This search targets a lattice parameter c of 5.62 Å, within 0.03 Å, for SiGe3 (P-4m2). The variable is the share of Ge replaced by Sn, and PBEsol calculations in the unnamed code supply each value. Runs are available at 0, 33.3, 50, 83.3 and 100 % and at no other settings.

At 100 %, the first calculation yields 6.30 Å.

With the first run at the edge of the range and its value too high, every remaining candidate lies on one side. The search turns to 50 % and obtains 5.94 Å.

A linear estimate places the target at about 6 %. Taking the nearest available setting, 0 %, we obtain 5.61 Å.

This is within the tolerance of the target value, so the search ends.